# Matching a set density of states near the Fermi level: survey of crystals that contain lanthanum

We require a crystal, from 12 crystals that contain lanthanum, whose density of states near the Fermi level is 0.606 states/eV per atom (tolerance 0.020 states/eV per atom). Each candidate is calculated in turn with Quantum ESPRESSO at the WC level. Structural relaxation was carried out separately, with PBEsol, prior to these calculations. Each candidate's mean atomic mass is known in advance, as shown here.

| candidate | structure | mean atomic mass (u) |
|---|---|---|
| LaRu2BiO6 | R32 | 64.60 |
| La2AlRuO6 | I4/m | 50.19 |
| LaTi2SbO6 | Cm | 45.24 |
| LaAl2Ge2 | P-3m1 | 67.63 |
| LaNiO3 | cubic perovskite | 49.12 |
| LaZnSn | Ima2 | 107.67 |
| LaHg2 | P6/mmm | 180.03 |
| LaTi2BiO6 | R32 | 53.96 |
| NaLaTa2O6 | Fm-3m | 61.98 |
| La2AuPdSi4 | Amm2 | 86.69 |
| LaTi2BiO6 | Cm | 53.96 |
| La2TiGaO6 | P4/mmm | 49.14 |

The selection draws on earlier results for crystals that contain lanthanum, in which a higher mean atomic mass has mostly been accompanied by a higher density of states near the Fermi level. Starting with NaLaTa2O6, the density of states near the Fermi level comes out at 0.281 states/eV per atom. Next comes LaZnSn, chosen for its higher mean atomic mass of 107.67 u because the last result was too low, and it yields 0.596 states/eV per atom. This is the crystal sought, and the search ends after two runs.